### A target electron affinity among films that contain lead

This record follows a search through 8 films that contain lead for an electron affinity of 4.077 eV, within 0.030 eV. Each candidate is calculated in turn with PBEsol, using CP2K. The crystal structures were relaxed beforehand with a different method, r2SCAN. Earlier calculations give the band gap for every candidate, as shown in the following table.

| candidate | crystal structure | film | band gap (eV) |
|---|---|---|---|
| SnPb2Se3(11-20) | P-3m1 | 4.3 Å | 1.233 |
| TlPbI3(110) | Cmcm | 17.5 Å | 2.212 |
| Ba2SnPbO6(100) | I4/m | 5.9 Å | 1.028 |
| Pb6Te5Se(10-10) | P-3m1 | 3.9 Å | 0.426 |
| CdPb4Te5(110) | I4/m | 21.2 Å | 0.448 |
| LiGaPb2O6(10-10) | P-31m | 9.3 Å | 0.438 |
| SnPbTeSe(11-20) | R3m | 4.4 Å | 1.075 |
| Mg3SnPb2Se6(010) | C2/m | 12.4 Å | 0.743 |

Among films that contain lead, a larger band gap has mostly gone with a smaller electron affinity in earlier results. We use this to pick the next candidate. The search begins with SnPbTeSe(11-20), and the result is 3.577 eV. Too low. Moving to a smaller band gap, the search takes Mg3SnPb2Se6(010), at 0.743 eV, which returns 3.543 eV. Contrary to the rule of thumb, Mg3SnPb2Se6(010) takes us further from the target. The band gap clearly does not decide everything, and we carry on. Since the value falls short of the target, Pb6Te5Se(10-10) was taken next because of its smaller band gap of 0.426 eV. The result is 4.048 eV. So this is the crystal that was looked for, and no further candidates need to be checked.